Target: a minimum direct gap of 10.8 eV, within 0.3 eV, among 15 crystals that contain caesium. Calculations run one candidate at a time, with G0W0@PBE in VASP 6.6.1. The crystal structures had been relaxed with PBE before these calculations.

The mean atomic mass is already known for every candidate and is listed below.

| candidate | structure | mean atomic mass (u) |
|---|---|---|
| Cs2PdCl6 | Fm-3m | 65.0 |
| Cs3IBr2 | P-6m2 | 114.2 |
| CsNaF2 | P4/mmm | 48.5 |
| CsKSnCl6 | F-43m | 55.9 |
| CsHgF3 | cubic perovskite | 78.1 |
| CsAu3PCl | P3m1 | 131.7 |
| CsGaF4 | I-4m2 | 46.4 |
| CsBr | CsCl type | 106.4 |
| Cs2SnPbI6 | P4/m | 135.3 |
| CsI | CsCl type | 129.9 |
| Cs3BrCl2 | P-3m1 | 91.6 |
| Cs5RbBr6 | P2/m | 102.5 |
| CsSbF6 | R-3 | 46.1 |
| CsCdF3 | cubic perovskite | 60.5 |
| Cs2SiF6 | Fm-3m | 45.3 |

Guide for the choice: in earlier results for crystals that contain caesium, mean atomic mass and minimum direct gap mostly move in opposite directions, a higher mean atomic mass with a smaller minimum direct gap. The first candidate is Cs3BrCl2. Its minimum direct gap comes out as 7.1 eV. That is below the target, so the next candidate should have a lower mean atomic mass: Cs2SiF6, whose mean atomic mass is 45.3 u. It gives 10.7 eV. That matches the target of 10.8 eV within the tolerance. Search done after two runs.